## Finding the strain along [010] under uniaxial stress that gives Ba2Bi2Se3O2 (C2/m) a chosen density

The strain along [010] under uniaxial stress is varied until the density of Ba2Bi2Se3O2 (C2/m) comes to 6.630 g/cm³, within 0.004 g/cm³. The runs use PET-MAD-S 1.6 in UPET. The search is limited to the settings -1.5, -0.75, 0, +0.75 and +1.5 %, since runs are possible there and nowhere else.

At 0 %, the first value is 6.587 g/cm³. So far the result is too low. It is known that stretching a crystal usually lowers its density. This points to −1.5 % as the next setting, which gives 6.627 g/cm³. This is within the tolerance, and the search ends after two runs.